I want to know at what biaxial strain in the (100) plane the density of BaCu2SnSe4 (Ama2) comes to 5.38 g/cm³, within 0.01 g/cm³, and I determine this from PBE calculations run in Quantum ESPRESSO 7.5. My runs are limited to -2.4, -1.6, -0.8 and 0 %.

A first calculation at 0 % yields 5.29 g/cm³.
The value so far is too low. Since stretching a crystal usually lowers its density, I moved to -1.6 %, which gave 5.40 g/cm³.
Somewhere between -1.6 % and 0 % the result should pass the target. At -0.8 %, inside that range, I get 5.34 g/cm³.
I have to report that none of the settings fits. -1.6 % and -0.8 % are neighbours and bracket 5.38 g/cm³, but both are outside tolerance. Of the two, -1.6 % is closer at 5.40 g/cm³. A linear estimate between them gives about -1.33 %.